Calculations with rigid-ion Morse in LAMMPS 22 Jul 2025 were used to find the biaxial strain in the (0001) plane that brought the volume per atom of CaZnO2 (P3m1) to 11.407 Å³, within 0.030 Å³. Settings available for the runs: -2, -1, 0, +1 and +2 %. Nothing in between could be run.

First run at −1 %: 11.112 Å³.

Result too low. Because stretching a crystal usually gives it more volume, the search moved to +1 %, which returned 11.399 Å³. The result lay within the tolerance, so the search stopped there.